**NiS (NiAs type): finding the biaxial strain in the (0001) plane that gives the wanted minimum optical phonon frequency**

The question here is which biaxial strain in the (0001) plane brings the minimum optical phonon frequency of NiS (NiAs type) to 101 cm⁻¹, within 3 cm⁻¹. I ran PBEsol in VASP 6.6.1 to find it. The available runs cover -1, 0, +1 and +2 % and nothing in between.

My first calculation is at 0 %. It gives 95 cm⁻¹. The value is too low. With a single run I cannot tell the direction, so I make a second run at +1 %, which gives 78 cm⁻¹. That moved away from the target. I switch to −1 %, on the other side, and get 109 cm⁻¹. The search ends without a match. The target, 101 cm⁻¹, falls between the results for the neighbouring settings −1 % and 0 %, and neither of them is close enough. I list 0 % as the nearest, with 95 cm⁻¹. Interpolating linearly between the two, I would expect the target at about −0.4 %.